Locating a crystal with a set maximum gap near the Fermi level among calcium-doped crystals

Calculations with r2SCAN+D3(BJ) in the unnamed code are made for one candidate at a time to find which of 10 calcium-doped crystals has a maximum gap near the Fermi level of 3.0 eV to within 0.1 eV.

The distance to the site's neighbours of each candidate is known from earlier calculations and is listed below.

```json
[
  {"candidate": "ZnS", "crystal structure": "wurtzite", "defect": "Ca-doped, cell of 36 atoms", "mean distance to neighbours (Å)": 2.62},
  {"candidate": "CdS", "crystal structure": "wurtzite", "defect": "Ca-doped, cell of 36 atoms", "mean distance to neighbours (Å)": 2.67},
  {"candidate": "ScNbO4", "crystal structure": "P2/c", "defect": "Ca-doped, cell of 24 atoms", "mean distance to neighbours (Å)": 2.29},
  {"candidate": "BaO", "crystal structure": "NiAs type", "defect": "Ca-doped, cell of 36 atoms", "mean distance to neighbours (Å)": 2.53},
  {"candidate": "GaSb", "crystal structure": "zinc blende", "defect": "Ca-doped, cell of 32 atoms", "mean distance to neighbours (Å)": 2.95},
  {"candidate": "Y3Al2GaIn2N8", "crystal structure": "Cm", "defect": "Ca-doped, cell of 32 atoms", "mean distance to neighbours (Å)": 2.37},
  {"candidate": "LaAlO3", "crystal structure": "R-3c", "defect": "Ca-doped, cell of 40 atoms", "mean distance to neighbours (Å)": 2.68},
  {"candidate": "InSe", "crystal structure": "R3m", "defect": "Ca-doped, cell of 28 atoms", "mean distance to neighbours (Å)": 2.88},
  {"candidate": "Bi2Se3", "crystal structure": "R-3m", "defect": "Ca-doped, cell of 35 atoms", "mean distance to neighbours (Å)": 2.95},
  {"candidate": "ZrO2", "crystal structure": "Pca2_1", "defect": "Ca-doped, cell of 24 atoms", "mean distance to neighbours (Å)": 2.36}
]
```

Guiding rule, from earlier results for calcium-doped crystals: the distance to the site's neighbours and the maximum gap near the Fermi level mostly move in opposite directions, so a larger distance to the site's neighbours points to a smaller maximum gap near the Fermi level. Ca-doped ScNbO4 is calculated first and gives 4.0 eV. Above target. The next candidate, Ca-doped BaO, has a larger distance to the site's neighbours of 2.53 Å and returns 2.9 eV. The search ends here with this crystal. Total: two runs.